Which of 10 silicon-doped crystals that contain germanium has a change in volume per atom of -0.4 %, within 0.1 %? I calculate the change in volume per atom candidate by candidate with PET-OMat-S in UPET. From earlier calculations I already have the distance to the site's neighbours for every candidate:

```
candidate   crystal structure                      defect  mean distance to neighbours (Å)
TaGe2                  P6_222  Si-doped, cell of 27 atoms                            2.779
Mn6Ni16Ge7              Fm-3m  Si-doped, cell of 29 atoms                            2.279
ScAgGe                  P-62m  Si-doped, cell of 27 atoms                            2.781
CaGe2O5                  Pbam  Si-doped, cell of 32 atoms                            1.771
Ge2Sn                    P3m1  Si-doped, cell of 24 atoms                            2.622
Mg2GeO4                spinel  Si-doped, cell of 56 atoms                            1.687
Li2GeO3                Cmc2_1  Si-doped, cell of 36 atoms                            1.665
GeSnO4                 Pmn2_1  Si-doped, cell of 24 atoms                            1.846
Ge                    diamond  Si-doped, cell of 32 atoms                            2.444
LaAl2Ge2                P-3m1  Si-doped, cell of 30 atoms                            2.534
```

Earlier results for silicon-doped crystals that contain germanium show that those with a larger distance to the site's neighbours mostly have a larger change in volume per atom. I use this to guide the choice of the next candidate.

For the first candidate, Si-doped Ge2Sn, the result is -0.6 %.

Since the result falls short of the target, I choose Si-doped TaGe2, with a larger distance to the site's neighbours of 2.779 Å. It yields -0.6 %.

Too low. The next candidate has a larger distance to the site's neighbours: Si-doped ScAgGe (2.781 Å). The result is -0.5 %.

With this crystal the target is met, and I end the search after three runs.